We want to find, among 10 crystals of space group P3m1, one with a minimum direct gap of 3.641 eV, give or take 0.100 eV. Candidates are calculated one after another with PBEsol in Quantum ESPRESSO 7.5. Structures were not relaxed in these runs but taken from a prior relaxation with PBE. For every candidate, the mean atomic mass is known in advance and is listed below.

```
candidate	mean atomic mass (u)
AlB5N6	14
B2PN	17
Al3Sb2As	67
HfSi4C5	35
Al3AsP2	36
BeSiN2	16
BeCdTeSe	82
CdZnS2	60
SiC2	17
Si4GeC5	25
```

The choice is guided by earlier results for crystals of space group P3m1, in which candidates with a higher mean atomic mass mostly have a smaller minimum direct gap. We start with Al3AsP2, which gives 2.251 eV. This is below the target, so we move to a crystal with a lower mean atomic mass, namely AlB5N6 (14 u), which gives 4.441 eV. The linear estimate from the last two results is a mean atomic mass of about 22 u. The closest remaining candidate is Si4GeC5, at 25 u, which gives 2.746 eV. The result is too low. Choosing a lower mean atomic mass, we take BeSiN2, whose mean atomic mass is 16 u, and get 3.677 eV. This is the crystal in question, found after four runs.